The target is a distance to the site's neighbours of 2.051 Å for Ta3CN2 (Amm2), within 0.020 Å. The setting to vary is the share of Ta replaced by Bi. Each run uses PBE in VASP. Only the following settings can be computed: 0, 5.56, 8.33 and 16.67 %.

The search begins at 5.56 %. This gives 2.350 Å. This is too high. One run does not show which way to go. A second run at 8.33 % gives 2.398 Å. The value moved away from the target. So we switch sides and run at 0 %. The result is 2.062 Å. The target of 2.051 Å is met within the tolerance. The search stops here.